The search covers 9 crystals that contain lead and stops at one whose Young's modulus is 157.68 GPa, within 8.00 GPa. Calculations use SevenNet-l3i5+D3(BJ) in SevenNet, one candidate per run.

The following table lists the volume per atom for each candidate, taken from earlier calculations.

```
candidate,structure,volume per atom (Å³)
SrHf2PbO6,Fm-3m,14.1
TiSnPb2O6,P4/mmm,13.0
Ba2SnPbF8,P4mm,17.8
MgSc2PbO6,Imm2,12.3
GePbBr6,P312,33.7
TiPbBr6,P312,32.6
SnPbBr6,P312,34.7
Cs2PbI3Cl3,R3m,38.5
HfSi2PbN4O2,P1,14.2
```

Earlier results for crystals that contain lead show that those with a larger volume per atom mostly have a lower Young's modulus. The search uses this to choose the next candidate.

The first candidate is Ba2SnPbF8, with a Young's modulus of 33.13 GPa.

Too low. The next candidate, MgSc2PbO6, has a smaller volume per atom of 12.3 Å³ and gives 159.69 GPa.

The value meets the target 157.68 GPa within the tolerance, so this crystal is the result of the search.